The aim was to identify which of 11 crystals of space group Cm had a Young's modulus of 152.1 GPa within 8.0 GPa. Candidates were calculated one after the other with PET-OMat-S in UPET 0.3.1. Values of the formation energy from earlier calculations were available for all candidates and are given below.

<table>
<tr><th>candidate</th><th>formation energy (eV/atom)</th></tr>
<tr><td>Pt3Ir5Si8</td><td>-0.73</td></tr>
<tr><td>BaSrCd4Si4</td><td>-0.15</td></tr>
<tr><td>TaNb3C2N2</td><td>-0.71</td></tr>
<tr><td>Nb2AsP</td><td>-0.83</td></tr>
<tr><td>TiTaSiGe</td><td>-0.34</td></tr>
<tr><td>Ge4SnC</td><td>0.44</td></tr>
<tr><td>Al5Co4Au</td><td>-0.34</td></tr>
<tr><td>Si7GeSn2C2</td><td>0.33</td></tr>
<tr><td>YSc4B2N7</td><td>-1.28</td></tr>
<tr><td>ZnCdHg4S6</td><td>-0.32</td></tr>
<tr><td>YSc4InN6</td><td>-1.53</td></tr>
</table>

Candidates were chosen according to earlier findings for crystals of space group Cm, in which a higher formation energy mostly accompanied a lower Young's modulus.

The search started with ZnCdHg4S6 and obtained 50.4 GPa.

This result was too low, so a crystal with a lower formation energy was taken next: Nb2AsP, with -0.83 eV/atom, gave 244.7 GPa.

Drawing a straight line through the last two results gave an estimated formation energy of about -0.59 eV/atom. The closest remaining candidate was TaNb3C2N2, with -0.71 eV/atom, which gave 181.9 GPa.

This result was too high, so a crystal with a higher formation energy was taken next: TiTaSiGe, with -0.34 eV/atom, gave 150.7 GPa.

This value fell within the tolerance, so the crystal was accepted and the search was concluded.